The goal is a minimum direct gap of 0.63 eV, within 0.09 eV. There are 8 crystals that contain phosphorus to choose from, and each is calculated with PBE in SIESTA only when needed.

Known from earlier calculations, the volume per atom of each candidate is given in the following table.

<table>
<tr><th>candidate</th><th>structure</th><th>volume per atom (Å³)</th></tr>
<tr><td>BaPO3</td><td>P2_1/c</td><td>17.948</td></tr>
<tr><td>GaInAsP</td><td>Cm</td><td>25.506</td></tr>
<tr><td>GaBP2</td><td>P-4m2</td><td>16.170</td></tr>
<tr><td>Hg3PBrO4</td><td>P2_13</td><td>16.279</td></tr>
<tr><td>GaInP2</td><td>Cm</td><td>23.964</td></tr>
<tr><td>Al3B3PN5</td><td>P3m1</td><td>9.435</td></tr>
<tr><td>AlGaIn2P4</td><td>P3m1</td><td>23.983</td></tr>
<tr><td>Ga3SbP2</td><td>I-4m2</td><td>24.091</td></tr>
</table>

To pick the next candidate, we use a trend seen in earlier results for crystals that contain phosphorus: a larger volume per atom mostly comes with a smaller minimum direct gap.

As a first candidate, GaInP2 gives 0.84 eV. The result is too high, so the search moves to a larger volume per atom. For Ga3SbP2, with 24.091 Å³, the value is 0.33 eV. That is too low, so the next candidate should have a smaller volume per atom: AlGaIn2P4, with 23.983 Å³. It gives 0.67 eV. That is within the tolerance, so this crystal is the answer, found after three runs.